At which pressure does the volume per atom of LiF (rock salt) reach 7.47 Å³, within 0.05 Å³? Calculations with PBEsol in VASP should answer this. Keep in mind that runs are restricted to 0, 3, 6 and 12 GPa.

The search begins at 0 GPa, with a result of 8.02 Å³.

The value so far is too high. Since pressure lowers the volume per atom, the next setting to try is 6 GPa. It gives 7.48 Å³.

That matches 7.47 Å³ within the tolerance, so no more runs are needed.